We search for the biaxial strain in the (001) plane that brings the mean nearest-neighbour distance of Sr2ZrSnO6 (P4/m) to 2.1748 Å within 0.0010 Å, using MACE-MPA-0+D3(BJ) in MACE. The setup permits calculations at -1, 0, +1 and +2 % and at no other settings.

The search begins at 0 %, which gives 2.1841 Å. The current result is too high, and stretching a crystal usually moves its atoms apart. The search therefore tries −1 % next and obtains 2.1748 Å. This is close enough to 2.1748 Å to meet the tolerance, so no further runs follow.